This search looked for a crystal among 8 crystals of the WC type whose mean nearest-neighbour distance was 2.28 Å to within 0.02 Å. Each candidate was calculated separately with SCAN in VASP 6.6.1.

The table below gives the known mean atomic mass of each candidate.

| candidate | mean atomic mass (u) |
|---|---|
| RuW | 142.5 |
| NbCu | 78.2 |
| NbC | 52.5 |
| YSc | 66.9 |
| WP | 107.4 |
| TaCu | 122.2 |
| MoN | 55.0 |
| TiCu | 55.7 |

In earlier results for crystals of the WC type, a larger mean nearest-neighbour distance was mostly found where the mean atomic mass was higher. This trend guided the search. RuW was calculated first and gave 2.71 Å. Being too high, the value called for a crystal with a lower mean atomic mass. WP, at 107.4 u, was chosen and gave 2.45 Å. A straight line through the last two results gave about 84.4 u for the mean atomic mass at the target. The candidate left closest to this was NbCu, at 78.2 u, and it gave 2.74 Å. Against the rule of thumb, the value for NbCu lay further from the target, so mean atomic mass was not all that counted. More candidates followed. To bring the value down toward the target, NbC was taken next for its lower mean atomic mass of 52.5 u. The result was 2.28 Å. With a result within the tolerance around the target of 2.28 Å, this crystal was taken as the match after four runs.